At which strain along [0001] under uniaxial stress does the band gap of Cs2GaAgCl6 (P-3m1) come to 3.909 eV, within 0.006 eV? We answered this with HSE06@PBE calculations in GPAW 26.7.0. All structures were first relaxed with PBE. Only 0, +0.8, +1.6 and +2.4 % are available as settings for the runs.

A first calculation at +2.4 % yields 3.947 eV. The first run, at one end of the range of settings, gave a value above the target. All remaining settings lay on one side of it. We therefore ran +0.8 % next, which gave 3.875 eV.

The linear estimate is +1.56 %. The nearest setting we can use is +1.6 %. It gives 3.912 eV. This meets the target within the tolerance. The search required three runs.